**Tuning the uniaxial stress of Cs2PdF6 (Fm-3m) by strain along [111] under uniaxial stress**

The question addressed here is at which strain along [111] under uniaxial stress the uniaxial stress of Cs2PdF6 (Fm-3m) comes to -0.37 GPa within 0.04 GPa. Calculations with PET-OMAD-S in UPET provide the answer. Calculations are available only at the settings -2, -1, +1 and +2 %.

A first calculation at +1 % yields 0.19 GPa. The value obtained so far is too high. Since more stretching needs more tensile stress, the next run uses -2 %, which gives -0.36 GPa. The result therefore matches the target of -0.37 GPa within the tolerance, and no further runs are needed.